### Tuning of the density of CoNiPt2Si4 (Pm) by biaxial strain in the (001) plane

Sought is the biaxial strain in the (001) plane at which CoNiPt2Si4 (Pm) has a density of 9.69 g/cm³, within 0.01 g/cm³. Calculations with PBEsol in SIESTA 5.4.2 are used. Only 0, +0.5, +1 and +1.5 % are supported as settings for new runs.

The first run, at 0 %, gives 9.75 g/cm³. It is known that stretching a crystal usually lowers its density. With the current value too high, +1 % was therefore chosen next, and 9.64 g/cm³ was obtained. Linear estimation from the last two runs gives about +0.55 %. The run is made at +0.5 %, the closest available, with the result 9.69 g/cm³. The target of 9.69 g/cm³ is thus met within the tolerance, and the search is concluded after three runs.